Below, the biaxial strain in the (0001) plane is varied for B2SbAs3 (P-6m2) until its density of states near the Fermi level lies within 0.005 states/eV per atom of 0.150 states/eV per atom. The calculations were done in GPAW with PBE+D3(BJ). Keep in mind that runs exist for -2, 0, +1 and +2 % only.

At 0 %, the first run gives 0.177 states/eV per atom. This value is too high. With only one run we cannot tell in which direction to move, so we try -2 % next and get 0.256 states/eV per atom. A straight line through the two latest points meets the target at roughly +0.7 %, so the next run is at the nearest available setting, +1 %. It yields 0.162 states/eV per atom. The value moved toward the target, though not far enough. A run further on, at +2 %, gives 0.147 states/eV per atom. This meets the target within the tolerance. In total the search took four runs.

The following table gathers the runs discussed above and keeps the order in which they were made.

```json
[
  {"strain (%)": 0, "DOS within 0.4 eV of the Fermi level (states/eV per atom)": 0.177},
  {"strain (%)": -2, "DOS within 0.4 eV of the Fermi level (states/eV per atom)": 0.256},
  {"strain (%)": 1, "DOS within 0.4 eV of the Fermi level (states/eV per atom)": 0.162},
  {"strain (%)": 2, "DOS within 0.4 eV of the Fermi level (states/eV per atom)": 0.147}
]
```